Calculations with MACE-MPA-0 in MACE were used to find which of 10 crystals that contain tantalum has a transverse speed of sound of 3.17 km/s, within 0.06 km/s. We calculated one candidate at a time. The candidates and their known mean atomic mass are listed below.

| candidate | structure | mean atomic mass (u) |
|---|---|---|
| Ta2NbPN2 | Pm | 85.6 |
| TaMo2N3 | R32 | 69.1 |
| TaSbO4 | Cmmm | 61.1 |
| Ti2TaSiC2 | P3m1 | 54.8 |
| TaMo7 | C2/m | 106.6 |
| TaNbSi | Ima2 | 100.6 |
| Ta4Nb2C3 | Cm | 105.1 |
| TaNbN2 | P-6m2 | 75.5 |
| HfTaSi | Fmmm | 129.2 |
| KNaTaNbO6 | Pmmm | 43.2 |

In earlier results for crystals that contain tantalum, crystals whose mean atomic mass is higher mostly have a lower transverse speed of sound. We rely on this trend when selecting candidates.

TaNbN2 was calculated first and gave a transverse speed of sound of 3.90 km/s.

The value was too high. The next candidate, TaNbSi, has a higher mean atomic mass of 100.6 u, and it gave 3.22 km/s.

It is therefore the crystal that was looked for. The search required two runs.